### Finding the biaxial strain in the (0001) plane at which Si5SnC6 (P3m1) reaches a target volume per atom

At what biaxial strain in the (0001) plane is the volume per atom of Si5SnC6 (P3m1) 11.143 Å³, to within 0.040 Å³? We find out with GFN1-xTB calculations in tblite. Runs are possible only at -2.4, -1.2, 0, +1.2 and +2.4 %.

The first try uses 0 % and yields 11.597 Å³.

The current result is too high. It is known that stretching a crystal usually gives it more volume. This points to -2.4 %, which gives 11.158 Å³.

With this result inside the tolerance, the search ends. It takes two runs in all.